Calculations with MACE-MPA-0 in MACE 0.3.16 were used to find the biaxial strain in the (0001) plane at which the mean nearest-neighbour distance of AlInO3 (R32) came to 1.9858 Å, to within 0.0009 Å. Runs were available for -0.5, 0, +0.5 and +1 %, and only for these.

The search began at 0 %, which gave 1.9874 Å. The result up to this point was too high, and stretching a crystal usually moves its atoms apart. The search accordingly moved to -0.5 %, where the value was 1.9830 Å. No setting met the tolerance. The target of 1.9858 Å lay between the results for the neighbouring settings -0.5 % and 0 %, but neither was close enough. The closest was 0 %, with 1.9874 Å, and a straight line between the two results reached the target at about -0.18 %.